# Finding the shear strain between [110] and [001] that gives BN (zinc blende) a chosen minimum direct gap

At which shear strain between [110] and [001] does the minimum direct gap of BN (zinc blende) reach 9.45 eV, within 0.02 eV? Calculations with LAK in VASP answer the question. Calculations are available only at 0, +0.75, +1.5 and +2.25 %.

At 0 %, the first calculation gives 9.71 eV.

The search began at the end of the range of settings, where the result came out too high. This leaves settings on one side only. With +1.5 % the calculation gives 9.45 eV. The result is within the tolerance, and with that the search is complete after two runs.